This search varies the strain along [11-20] under uniaxial stress for MgTe (P6_3mc). The target is a band gap of 3.22 eV, give or take 0.01 eV. The calculations use HSE06@PBE in GPAW. All structures come from an earlier relaxation with PBEsol. Runs are possible only at 0, +1, +2 and +3 %.

First run: at 0 %, the value is 3.26 eV. The first run sat at the edge of the available settings. Its value came out too high. All remaining candidates lie on one side, and +2 % is next. It yields 3.18 eV. A linear estimate from the last two runs points to about +1.0 %. We run at +1 %, the closest setting available. The result is 3.22 eV. This falls within the tolerance of the target value, 3.22 eV. The search ends after three runs.